Goal: find which of 16 crystals that contain antimony has a density of 2.9 g/cm³, within 0.2 g/cm³. We calculate the density one candidate at a time with r2SCAN in VASP.

Each candidate comes with a known mean atomic mass, as follows:

| candidate | mean atomic mass (u) |
|---|---|
| CaHfSb2S2 (P4mm) | 88 |
| Al2In4SbP5 (Cm) | 66 |
| Ge3Sb2Te3Se3 (Cm) | 98 |
| Al4SbAs2P (Pmm2) | 51 |
| Ag2SbPS6 (Cm) | 56 |
| NaNi4Sb12 (Im-3) | 101 |
| WMoSbP3 (Cm) | 82 |
| NaSb2 (C2/m) | 89 |
| Zr2SbAs3S12 (Pm) | 51 |
| SiSb12O20 (I23) | 55 |
| Al2GaIn5Sb2P6 (Fmm2) | 70 |
| GeSb2Te4 (C2/m) | 118 |
| Al4Sb3As (Amm2) | 69 |
| Bi2Sb2Te3Se3 (Pm) | 128 |
| TaSbO5 (Cmcm) | 55 |
| YPtSb (half-Heusler) | 135 |

Among crystals that contain antimony, a higher mean atomic mass mostly goes with a higher density, according to earlier results. The search uses this to pick candidates.

1. The calculation for Al2In4SbP5, our first pick, gives 4.3 g/cm³.
2. The result lies above the target. Next is Zr2SbAs3S12, whose mean atomic mass is lower (51 u), and it yields 2.9 g/cm³.

This crystal is the one the search looks for, so it stops here.